**Search over share of Ga replaced by Sc for a wanted lattice parameter b of Al2Ga3InN6 (Cm)**

The question was at which share of Ga replaced by Sc the lattice parameter b of Al2Ga3InN6 (Cm) reaches 3.22 Å, within 0.01 Å. It was answered by calculations with PET-OMat-S+D3(BJ) in UPET 0.3.1. No runs can be made at settings other than 0, 33.3, 66.7 and 100 %.

A value of 3.26 Å was obtained from the first run, at 33.3 %. Too high a value was obtained, and one run does not show which way to go. A second run at 100 % gave 3.39 Å.

A linear estimate from the last two runs puts the target at about 13 %, so the nearest setting available, 0 %, was used next. It gave 3.22 Å. With this result the target of 3.22 Å is reached within the tolerance, and the search was ended after three runs.